Using PET-MAD-S 1.6 in UPET 0.3.1, we look for the share of Y replaced by Sc at which the formation energy of Y3AlGaN5 (Cm) equals -1.618 eV/atom to within 0.010 eV/atom. We can run the calculation at 0, 33.3, 66.7 and 100 %, and at no other setting.

The search begins at 33.3 %, with a result of -1.431 eV/atom. Since the result is too high and the direction is not yet known, a second run follows at 0 %, giving -1.377 eV/atom. The last step went the wrong way, so we try 66.7 %, on the other side. It gives -1.508 eV/atom. We moved in the right direction, but not far enough. The next run is at 100 %, further on, and gives -1.616 eV/atom. That is close enough to the target of -1.618 eV/atom, and the search stops after four runs.

The table below lists all of the runs described above, in the order in which they were made.

| share replaced (%) | formation energy (eV/atom) |
|---|---|
| 33.3 | -1.431 |
| 0 | -1.377 |
| 66.7 | -1.508 |
| 100 | -1.616 |